## Screening crystals that contain zinc for a wanted value of volume per atom

Problem: which of 9 crystals that contain zinc has a volume per atom of 12.7 Å³, within 0.5 Å³? I calculate the volume per atom with SevenNet-l3i5 in SevenNet, one candidate at a time.

The table lists the mean atomic mass, which I already have for all candidates.

| candidate | mean atomic mass (u) |
|---|---|
| Sc2ZnGeN4 (P-6m2) | 35.5 |
| Zn2CdO3 (P3m1) | 48.5 |
| ZnSiO3 (Pbcm) | 28.3 |
| ZnAl4SnO8 (C2/m) | 30.0 |
| ZnCd2HgTe4 (P3m1) | 125.1 |
| TiZn2 (P6_3/mmc) | 59.5 |
| MgZnPt (Imma) | 94.9 |
| Zn3Te2S (I-4m2) | 80.6 |
| TiZnAu6 (P4/mmm) | 161.9 |

Among crystals that contain zinc, a higher mean atomic mass has mostly gone with a larger volume per atom in earlier results, and this guides my choice. I start with TiZn2, whose volume per atom comes out as 15.2 Å³. The result is above the target. Next I try Sc2ZnGeN4, whose mean atomic mass is lower (35.5 u), and obtain 12.6 Å³. This crystal is the answer, and I need no further candidates.